The task is to find the share of Hf replaced by Zr at which HfO2 (P4_2/nmc) has a density of 6.0 g/cm³, give or take 0.2 g/cm³. We use PBEsol in VASP 6.6.1 and try one setting after another. Only 0, 25, 50, 75 and 100 % are available as settings for the runs, and any answer must be chosen from among them.

We begin with a first run at 75 %, which gives 7.3 g/cm³. So far the result is too high. With only one point we do not know which way the setting should move, so a second run at 100 % follows, giving 6.1 g/cm³. That result is close enough to the target, 6.0 g/cm³, and the search ends after two runs.